In this exercise we look for the thickness of a film with (100) faces at which AlCoAg (I4mm) has a density of states near the Fermi level of 0.99 states/eV per atom, within 0.03 states/eV per atom. The calculations are done with RPBE in VASP. We start from structures that had already been relaxed with PBEsol. We are restricted to the settings 4.3, 5.8, 7.2 and 8.7 Å, and no other runs can be performed.

A first calculation at 8.7 Å yields 0.89 states/eV per atom.

With the first setting taken from one end of the range, the value it gives is too low, and so the search can only continue in one direction. Moving on to 7.2 Å, we obtain 0.99 states/eV per atom.

The result lies within the tolerance, and the search for 0.99 states/eV per atom is complete after two runs.